The task is to find the share of In replaced by Al at which the mean nearest-neighbour distance of ScInN2 (C2/m) reaches 2.10 Å, within 0.01 Å. LDA calculations in VASP provide the answer. We can run calculations only at 0, 33.3, 66.7 and 100 %.

The first run, at 33.3 %, gives 2.16 Å. That lies above the target. One run cannot show which way to move, so the next run goes to 66.7 % and gives 2.10 Å. This lies within the tolerance around the target of 2.10 Å, so the search stops after two runs.